We want to know the biaxial strain in the (001) plane for which the volume per atom of ZnCr2O4 (spinel) comes to 10.53 Å³ within 0.02 Å³. Calculations with rigid-ion Morse, carried out in LAMMPS 22 Jul 2025, will tell us. The calculations in this exercise can only be run at the following settings: -2.4, -1.2, 0, +1.2 and +2.4 %.

As a starting point we take 0 %, and the result is 10.44 Å³. Our current result is too low, and we know that stretching a crystal usually gives it more volume. This tells us which side of the range to search, and the next run, with +1.2 %, gives 10.54 Å³.

This result is within the tolerance, which completes the search. Interpolated between the runs, the setting for exactly 10.53 Å³ comes out at around +1.08 %.